Of 8 crystals of space group Im-3, one was sought with a mean nearest-neighbour distance of 2.5948 Å, within 0.0050 Å. The mean nearest-neighbour distance was calculated candidate by candidate, using LDA in VASP.

The table gives the known mean atomic mass of every candidate.

| candidate | mean atomic mass (u) |
|---|---|
| EuRu4P12 | 54.58 |
| RhSb3 | 117.05 |
| LuFe4P12 | 45.30 |
| CeOs4P12 | 74.87 |
| LaRu4P12 | 53.82 |
| LaFe4P12 | 43.18 |
| CeFe4P12 | 43.25 |
| CeRu4P12 | 53.89 |

Earlier results for crystals of space group Im-3 showed that those with a higher mean atomic mass mostly had a larger mean nearest-neighbour distance. This guided the choice of candidates.

First candidate: CeFe4P12. Its mean nearest-neighbour distance came out as 2.2403 Å.

The last result was below the target. Next was RhSb3, chosen for its higher mean atomic mass of 117.05 u, and it gave 2.5927 Å.

Its result lay within the tolerance, so this was the crystal looked for. The search ended after two runs.